Which of the crystals that contain gallium has the wanted band gap

Let's find which of 13 crystals that contain gallium reaches a band gap of 2.390 eV, within 0.050 eV. The band gap of each candidate comes from PBE0@PBE in GPAW 26.7.0, one at a time. We took the structures as relaxed with PBE+D3(BJ) and then ran the calculations on them. Here's the mean atomic mass of each candidate, known before we start.

| candidate | mean atomic mass (u) |
|---|---|
| Al2GaIn3Se4S2 (Cm) | 70.7 |
| GaSBr (Pmmn) | 60.6 |
| Ga3TeSe2 (Cm) | 82.5 |
| Ga6SeS5 (Cm) | 54.8 |
| GaIn3Se4 (Pm) | 91.3 |
| GaInS2 (P-3m1) | 62.2 |
| GaSe (R3m) | 74.3 |
| GaB3PN3 (Cm) | 21.9 |
| GaInS2 (R3m) | 62.2 |
| Ga7InSe7S (P3m1) | 74.2 |
| GaAsP2 (Cm) | 51.6 |
| Al2Ga5InSe8 (P3m1) | 71.8 |
| Ga4Se3S (Pm) | 68.5 |

So for crystals that contain gallium, the earlier results suggest a rule: when the mean atomic mass is higher, the band gap is mostly smaller. We use that to pick candidates. So we try GaSBr first, and the band gap is 2.974 eV. The value is above the target, so we move to Ga3TeSe2, with its higher mean atomic mass of 82.5 u. It gives 1.814 eV. Fitting a straight line through the last two results gives a mean atomic mass near 71.6 u. We pick Al2Ga5InSe8, at 71.8 u, the nearest one left, and get 2.243 eV. If we draw a straight line through the last two points, the target sits at a mean atomic mass near 68.1 u. The closest remaining candidate is Ga4Se3S, at 68.5 u, which gives 2.423 eV. Since the result is within the tolerance of the target value, this is the crystal we wanted.